**Matching a required density within crystals of two elements**

We calculate the density of 16 crystals of two elements one by one with PBE in VASP 6.6.1 until one lands within 0.40 g/cm³ of 6.29 g/cm³. The following table gives the mean atomic mass of every candidate.

```
candidate	mean atomic mass (u)
PtSe2 (P4/mmm)	117.67
Ge2S (I4/mmm)	59.11
As3P (P6_3/mmc)	63.93
B5P (Pm)	14.17
Be3Se4 (P-4m2)	48.99
TaBe (Fd-3m)	94.98
ScS (NiAs type)	38.51
Sn4Se (F-43m)	110.76
Al4Ga3 (P-43m)	45.30
InAs5 (P6/mmm)	81.57
PtAs (rock salt)	135.00
K2H (P6/mmm)	26.40
LuH4 (Im-3m)	35.80
Nb2O (Pnnm)	67.27
NbAs (P6/mmm)	83.91
Cu3O2 (P-3m1)	44.53
```

For crystals of two elements, earlier results link a higher mean atomic mass to a higher density in most cases, and the search follows this trend. Starting with NbAs, we obtain 7.10 g/cm³. Above target. Next comes InAs5, with a lower mean atomic mass (81.57 u), and the result is 6.10 g/cm³. With 6.10 g/cm³, InAs5 satisfies the target of 6.29 g/cm³. We stop after two runs.